# The share of S replaced by P at which ZrHfNbS6 (Cm) reaches a target lattice parameter b

We ask at which share of S replaced by P the lattice parameter b of ZrHfNbS6 (Cm) reaches 3.519 Å, within 0.001 Å. We answer this with PBE+D3(BJ) calculations in VASP 6.6.1. Calculations are available only at 0, 5.56, 8.33 and 16.67 %.

Our first run uses 0 % and returns 3.501 Å.

A value that is too low results from the first, extreme setting. Only the settings on one side stay in play. 8.33 % follows and gives 3.512 Å.

We draw a straight line through the last two results. It reaches the target at about 13.6 %. At 16.67 %, the nearest option, we obtain 3.519 Å.

The search is complete after three runs, as this result lies within the tolerance.